The aim is to find, among 14 crystals that contain tantalum, a crystal whose bulk modulus is 115 GPa, to within 7 GPa. Candidates are calculated one after the other using PET-OMat-S in UPET 0.3.1. The table below lists the formation energy of each candidate, taken from earlier calculations.

```
candidate             formation energy (eV/atom)
Zr2HfTaNb2N6 (P3m1)                       -1.384
Ta2WC3 (P-3m1)                            -0.334
TaRu3 (Cu3Au type)                        -0.175
TaNb2WP4 (Amm2)                           -0.824
TaNb3 (Fm-3m)                              0.002
Ta3V8W (R3m)                              -0.121
TaMoSi3Ge (P4mm)                          -0.348
Ta5Nb5Ge6 (Cm)                            -0.413
TiTaSiGe (Pmm2)                           -0.319
Ta3Nb5N8 (P3m1)                           -1.166
Ta4AlCo8Ag3 (I4/mmm)                      -0.023
Ti2Ta2NiRu5 (P4mm)                        -0.405
Zr2TaN3 (P-3m1)                           -1.531
ZrTa (CsCl type)                           0.199
```

Among crystals that contain tantalum, a higher formation energy has mostly gone with a lower bulk modulus in earlier results. That is a useful guide for picking the next candidate. The first candidate is Ti2Ta2NiRu5, and its bulk modulus comes out as 217 GPa. That is above the target. Next comes ZrTa, with a higher formation energy of 0.199 eV/atom, and it gives 116 GPa. This is the crystal that was being looked for, so the search ends here.